At which biaxial strain in the (001) plane does the density of GaAlSb2 (P-4m2) reach 4.834 g/cm³, within 0.009 g/cm³? Calculations with PET-OMAD-S in UPET 0.3.1 should answer this. The choice is limited to -1.2, 0, +1.2 and +2.4 %. Settings in between can't be run.

The first run, at -1.2 %, gives 4.959 g/cm³. We are too high at the moment. Since stretching a crystal usually lowers its density, +1.2 % is the sensible next step. It comes out at 4.839 g/cm³. Good enough. The search is finished.